Among crystals that contain magnesium, a crystal with a given shear modulus

Here 9 crystals that contain magnesium are searched for a shear modulus of 34.89 GPa, within 1.00 GPa, with one candidate at a time calculated by MACE-MPA-0 in MACE.

The table below summarises the mean nearest-neighbour distance of the candidates, known from earlier calculations.

| candidate | structure | mean nearest-neighbour distance (Å) |
|---|---|---|
| Mg7ZnSe8 | Cmmm | 2.73 |
| MgCd3Cu8 | P-4m2 | 2.63 |
| MgCdAg2 | Heusler | 2.91 |
| GdMg | CsCl type | 3.31 |
| Mg3Hf4SnO12 | Im-3 | 2.11 |
| Mg2ZnPd | P4/mmm | 2.79 |
| Ca8MgCdSe10 | P3m1 | 2.85 |
| La4MgP4O | P-43m | 2.40 |
| MgRu2 | cubic Laves | 2.72 |

For crystals that contain magnesium, earlier results indicate that the shear modulus is mostly lower where the mean nearest-neighbour distance is larger. The search uses this as a guide. The first candidate is GdMg, and its shear modulus comes out as 24.34 GPa. The value falls short, so the choice falls on a smaller mean nearest-neighbour distance: MgCdAg2 (2.91 Å) yields 16.36 GPa. Here the rule of thumb fails: MgCdAg2 moved the result away from the target, and the mean nearest-neighbour distance is clearly not all that counts. The search proceeds. With the result below the target, MgCd3Cu8 is chosen for its smaller mean nearest-neighbour distance of 2.63 Å. It gives 35.55 GPa. The crystal thus meets the target within the tolerance, and the search ended.